SnS2 (I4/m): strain along [001] under uniaxial stress required for a given mean nearest-neighbour distance

For SnS2 (I4/m), the strain along [001] under uniaxial stress giving a mean nearest-neighbour distance of 2.5358 Å, to within 0.0010 Å, was sought through a series of calculations with PBEsol in VASP 6.6.1. The available settings were limited to -1.5, -0.75, 0, +0.75 and +1.5 %, and no runs were made at other values.

At 0 %, the starting point, the result was 2.5288 Å. +0.75 % was tried next and gave 2.5359 Å. It had been chosen because the value was too low and because stretching a crystal usually moves its atoms apart.

This was within the tolerance, and the search ended. By interpolation between the runs, a result of exactly 2.5358 Å would correspond to about +0.739 %.